At which biaxial strain in the (001) plane does the in-plane stress of Sc3AlInN5 (Imm2) reach 5.9 GPa, within 0.6 GPa? Calculations with PET-OMat-S in UPET 0.3.1 are used to find it. No settings other than -1.5, -0.75, +0.75 and +1.5 % can be run.

The search begins at -1.5 %, which gives -6.7 GPa. More stretching needs more tensile stress. With the value too low, +0.75 % is the next setting, and it yields 3.2 GPa.

The last two results, joined by a straight line, reach the target at about +1.36 %. At +1.5 %, the nearest available setting, the result is 6.2 GPa. That meets the target of 5.9 GPa. Search complete.